### Finding the strain along the line at right angles to a shortest lattice vector under uniaxial stress that gives SnSb2Te4 (single layer) a chosen electron affinity

At which strain along the line at right angles to a shortest lattice vector under uniaxial stress does the electron affinity of SnSb2Te4 (single layer) reach 4.746 eV, within 0.020 eV? We answer this with LDA calculations in GPAW. A relaxation with PBEsol precedes these calculations and fixes the crystal structures. We can run the calculation only at 0, +1.5, +3 and +6 %.

A first calculation at 0 % returns 4.524 eV.
With the first run at the outermost setting and its value too low, all remaining settings lie on a single side. The calculation therefore continues with +1.5 %, which yields 4.624 eV.
The last two runs, joined by a straight line, point to roughly +3.3 %. We choose +3 %, the nearest available setting, and find 4.744 eV.
This lies within the tolerance, and the search ends after three runs.

The table below collects the runs just described and keeps the order in which they were carried out.

| strain (%) | electron affinity (eV) |
|---|---|
| 0 | 4.524 |
| 1.5 | 4.624 |
| 3 | 4.744 |